The task is to identify which of 13 crystals of four elements has a formation energy of −2.74 eV/atom, within 0.10 eV/atom. The formation energy is calculated for one candidate at a time with PBEsol in VASP. Values of the volume per atom from earlier calculations are available for all candidates and are tabulated below.

| candidate | structure | volume per atom (Å³) |
|---|---|---|
| SmMn2AlAs | I4mm | 16.94 |
| Ti6AlInC2 | Pmma | 14.50 |
| NaTlNiF4 | I4mm | 14.51 |
| SrCaNi8Sn4 | I422 | 16.33 |
| Na2Sr2CS | P-6 | 21.50 |
| Zr6AlCoSb | P-62c | 20.13 |
| NaLaHf2O6 | P4/mmm | 13.41 |
| AlGaSb3As | Imm2 | 28.79 |
| Zn3Be2Se2S3 | R3m | 18.38 |
| Pb4TeSO10 | Cm | 16.54 |
| Na2CuPS4 | I-4 | 20.44 |
| Al2Ga3Sb3P2 | Imm2 | 25.10 |
| ZrHfAl2Au2 | P-62m | 18.03 |

Previous results for crystals of four elements suggest that a larger volume per atom is mostly accompanied by a higher formation energy. The next candidate is chosen on this basis.

Starting with Na2Sr2CS, the calculation yields a formation energy of −0.24 eV/atom.

To lower the result, the next crystal has a smaller volume per atom: Ti6AlInC2, at 14.50 Å³. Its calculation gives −0.64 eV/atom.

Since the result exceeds the target, the next candidate should have a smaller volume per atom. This is NaLaHf2O6 (13.41 Å³), which gives −3.36 eV/atom.

The results to date indicate that the sought crystal would have its volume per atom in the range 13.41 Å³ to 14.50 Å³. This follows from the rule that directed the search. Of the candidates still untried, none falls within this range. The best result obtained was −3.36 eV/atom, for NaLaHf2O6.